**Effective hole mass of HfGeO4 (P-42_1m) as a function of biaxial strain in the (001) plane**

This experiment determines, with PBEsol in VASP 6.6.1, the biaxial strain in the (001) plane at which HfGeO4 (P-42_1m) has an effective hole mass within 0.006 mₑ of 1.858 mₑ. Only the settings -1.2, 0, +1.2 and +2.4 % are available for the calculations.

Run 1, at 0 %, gives 1.873 mₑ. The result lies above the target. A single run cannot indicate the direction of change, so a second is made at -1.2 %, returning 1.856 mₑ. With this result inside the tolerance, the search is concluded.